The task was to identify, among 14 crystals that contain phosphorus, a crystal with a band gap of 1.230 eV ± 0.050 eV. I calculated candidates one by one using PBEsol in FLEUR MaX-R8.1. Before these calculations, I relaxed all structures with PBE.

I list the candidates with their mean atomic mass, which was available before the search.

\begin{tabular}{lr}
\hline
candidate & mean atomic mass (u) \\
\hline
MnMoP2 (P-3m1) & 53.2 \\
In3AsP2 (P3m1) & 80.2 \\
Al3As2P (P3m1) & 43.6 \\
GaP (wurtzite) & 50.3 \\
ZrCoP (half-Heusler) & 60.4 \\
In4Sb2AsP (Pm) & 101.1 \\
AlInAsP (P3m1) & 61.9 \\
Al3GaP4 (P-43m) & 34.3 \\
Ga3As2P (P3m1) & 65.0 \\
WP (rock salt) & 107.4 \\
AlIn3P4 (P-43m) & 61.9 \\
Ta2Nb2AsP3 (Pm) & 89.4 \\
Sr4P2O (I4/mmm) & 61.2 \\
In2PN (Pmc2\_1) & 68.7 \\
\hline
\end{tabular}

For crystals that contain phosphorus, earlier results show that a higher mean atomic mass mostly goes with a smaller band gap, and I choose the next candidate on that basis. I started with Al3As2P and obtained 1.306 eV. The result is above the target. Next came GaP, with a higher mean atomic mass of 50.3 u, which gave 1.200 eV. That matches the target of 1.230 eV within the tolerance, so this is the crystal I was after.